## Tuning the band gap of Zr2Se3S (single layer) by biaxial strain in its plane

We want the biaxial strain in its plane at which Zr2Se3S (single layer) has a band gap of 0.30 eV, to within 0.03 eV. To find it we run LDA in CP2K 2026.2 at several settings. The setup allows runs at -3, 0, +1.5 and +3 % and at nothing in between.

We start at −3 % and get 0.00 eV. Because the first run already used an extreme setting and its value was too low, the search can only move in one direction. We tried 0 % next, which gives 0.32 eV.

That meets the target of 0.30 eV within the tolerance, so no further runs are needed. By interpolation between the runs, 0.30 eV exactly corresponds to about −0.19 %.